Using SevenNet-l3i5 in SevenNet 0.13.0, I searched for the biaxial strain in the (11-20) plane at which Zr2Al3C4 (P6_3/mmc) has a volume per atom of 11.807 Å³, to within 0.030 Å³. The available runs cover -2, -1, 0, +1 and +2 % and nothing in between.

My first calculation is at -1 %. It gives 11.987 Å³. At this point the value was too high, and it is known that stretching a crystal usually gives it more volume. Following that, I tried -2 %, which gave 11.824 Å³. This result meets the target within the tolerance, and two runs were enough.